Which of 12 crystals of two elements has a maximum atomic spin moment of 1.385 μB, within 0.100 μB? We calculated the maximum atomic spin moment with PBE in SIESTA, one candidate at a time. The structures entering these calculations had been optimized with PBEsol. For each candidate, the density of states near the Fermi level is already available from earlier calculations and is given in the table below.

| candidate | structure | DOS within 0.2 eV of the Fermi level (states/eV per atom) |
|---|---|---|
| Fe3Pd | Fm-3m | 0.918 |
| VPt3 | Cu3Au type | 1.075 |
| Ni2Pt | I4/mmm | 1.564 |
| MoO2 | P4_2/mnm | 0.392 |
| Fe2C | Pnnm | 0.772 |
| FePt | Imm2 | 0.720 |
| FePd3 | Cu3Au type | 0.761 |
| TiCo | P4/nmm | 1.063 |
| AlCo | R-3m | 0.906 |
| CoGe | R-3m | 0.814 |
| Ni3Pt | Imm2 | 1.799 |
| Ni2Cu | I4/mmm | 1.396 |

For crystals of two elements, earlier results indicate that the maximum atomic spin moment is mostly smaller where the density of states near the Fermi level is higher. The search made use of this relation. The search started with MoO2, whose maximum atomic spin moment comes out as 1.606 μB. As the result exceeds the target, we turned to a crystal with a higher density of states near the Fermi level, namely FePt (0.720 states/eV per atom), which yields 3.017 μB. The outcome for FePt does not follow the rule of thumb, suggesting that the density of states near the Fermi level accounts for only part of the variation. Since the result is too high, Ni2Cu, whose density of states near the Fermi level is higher at 1.396 states/eV per atom, was calculated next, giving 0.473 μB. A straight line through the two most recent results meets the target at a density of states near the Fermi level near 1.154 states/eV per atom. The nearest remaining candidate, VPt3 with 1.075 states/eV per atom, gives 1.437 μB. This crystal thus satisfies the target of 1.385 μB within the tolerance and is the one sought.